Question: at which strain along [0001] under uniaxial stress does the volume per atom of Ga2O3 (R-3) reach 10.353 Å³, within 0.020 Å³? Calculations with PBEsol in the unnamed code answer it. The set of possible settings is fixed. It consists of -2.4, -1.2, 0, +1.2 and +2.4 %.

At 0 %, the first run gives 10.175 Å³.
Because stretching a crystal usually gives it more volume and the current value is too low, the next setting to try is +1.2 %. This yields 10.256 Å³.
The last two runs define a straight line. It hits the target near +2.6 %. The run at +2.4 %, the nearest setting, gives 10.340 Å³.
The target was 10.353 Å³. This result is within the tolerance, so the search ends.